### The density of SiSn (Pmma) versus the biaxial strain in the (001) plane, and where it meets the target

Here the goal is a density of 4.462 g/cm³ for SiSn (Pmma), within 0.008 g/cm³, and the setting to vary is biaxial strain in the (001) plane. All runs use OFR2 in VASP. Settings other than 0, +1.2, +2.4 and +3.6 % could not be run, so only those values are covered.

Starting at 0 %, the result is 4.583 g/cm³.

Here the physics helps: stretching a crystal usually lowers its density. With the current value too high, the search moves to +2.4 %, giving 4.462 g/cm³.

With that, the target is met within tolerance and no further runs are needed.